Which biaxial strain in its plane gives IrO2 (single layer) a maximum zone-centre phonon frequency without LO shift of 490 cm⁻¹, within 1 cm⁻¹, is the question here, and calculations with vdW-DF in SIESTA 5.4.2 settle it. Only the settings 0, +0.5, +1 and +2 % enter the calculations, so the answer must come from among them.

Starting at 0 %, we find 504 cm⁻¹.

With the first run at the edge of the range and its value too high, every remaining candidate lies on one side. The search turns to +0.5 % and obtains 498 cm⁻¹.

From the last two runs, a linear estimate gives about +1.17 %. The nearest setting we can use is +1 %, which yields 491 cm⁻¹.

The value now falls within the tolerance, which ends the search after three runs.